We want to find the share of K replaced by Na at which K2Ag4S3 (C2/m) has a lattice parameter a of 17.1749 Å, give or take 0.0600 Å. The runs use PBEsol in VASP. You can choose from 0, 25, 50, 75 and 100 %. Other settings cannot be run.

We start at 50 % and get 16.9150 Å. Too low so far. A second run at 100 % will show which direction to take, and it gives 16.2739 Å. Drawing a straight line through the last two points puts the target near 30 %. We run at 25 %, the closest setting we can use, and get 17.1408 Å. That is close enough to 17.1749 Å, and the search ends after three runs.